The target is an effective hole mass of 0.836 mₑ, within 0.080 mₑ, among 10 crystals that contain zinc. Calculations with PBE+D3(BJ) in SIESTA were done for one candidate at a time. Before these calculations, the structures were relaxed using a different method, PBEsol.

The table below lists the band gap of each candidate, taken from earlier calculations.

```
candidate,structure,band gap (eV)
InGaZnO4,R3m,1.353
Mg3ZnSe4,R-3m,1.079
Zn2CdSeS2,P3m1,0.943
Mg3Zn5O8,P3m1,1.395
MgZnSn2O6,R3,2.019
MgZn3O4,P3m1,1.389
MgZn2CdO4,Cm,0.879
Mg2Zn2OF6,Pmmn,4.064
ZnCdSn2O6,R3,1.335
MgZn2CdO4,P3m1,0.508
```

For crystals that contain zinc, earlier results suggest that a larger band gap usually goes with a larger effective hole mass. This trend helped to decide which candidate to try next.

First, Mg3ZnSe4 was calculated, and the result is 0.565 mₑ. Since the result is too low, I moved to MgZn3O4, whose band gap is larger at 1.389 eV, and this gives 0.680 mₑ. Based on a straight line through the last two results, the band gap needed is about 1.810 eV. The closest remaining candidate is MgZnSn2O6 (2.019 eV), giving 2.104 mₑ. The last two results give a linear estimate of about 1.458 eV for the band gap. Among those left, Mg3Zn5O8 comes nearest at 1.395 eV, and its result is 0.859 mₑ. This is within the tolerance, so this crystal is the one that was being looked for.